The aim is to find, among 13 films that contain sodium, a crystal whose surface energy is 1.569 J/m² within 0.040 J/m². Each candidate is calculated in turn with PBE in the unnamed plane-wave code. The following values of mean nearest-neighbour distance for the candidates come from earlier calculations.

| candidate | crystal structure | film | mean nearest-neighbour distance (Å) |
|---|---|---|---|
| Na2LiRh3O6(010) | C2/m | 9.4 Å | 2.08 |
| Na6ZnSn2(010) | C2/m | 11.0 Å | 2.96 |
| NaLuSeS(110) | I4_1md | 11.9 Å | 2.67 |
| NaY2ScS4(010) | C2/m | 7.7 Å | 2.63 |
| NaBiS2(11-20) | R-3m | 12.2 Å | 2.68 |
| NaLaO2(110) | I4_1/amd | 10.2 Å | 2.30 |
| NaNdS2(11-20) | R-3m | 4.1 Å | 2.66 |
| NaCr2S4(110) | P2/m | 11.9 Å | 2.38 |
| NaHg2(11-20) | P6/mmm | 10.3 Å | 3.14 |
| Na3ScCl6(010) | P2_1/c | 10.8 Å | 2.55 |
| Na3WMo2O6(100) | C2/m | 10.1 Å | 2.08 |
| Na3BiO4(100) | I-42m | 13.1 Å | 2.12 |
| NaSnP(11-20) | P6_3mc | 7.9 Å | 2.67 |

Earlier results for films that contain sodium show that those with a larger mean nearest-neighbour distance mostly have a lower surface energy, and this guides the choice. First up is NaBiS2(11-20), with a result of 0.395 J/m². That is too low, so a crystal with a smaller mean nearest-neighbour distance comes next: Na2LiRh3O6(010), with 2.08 Å. It gives 1.570 J/m². Its result matches the target of 1.569 J/m² within the tolerance, and the search stops after two runs.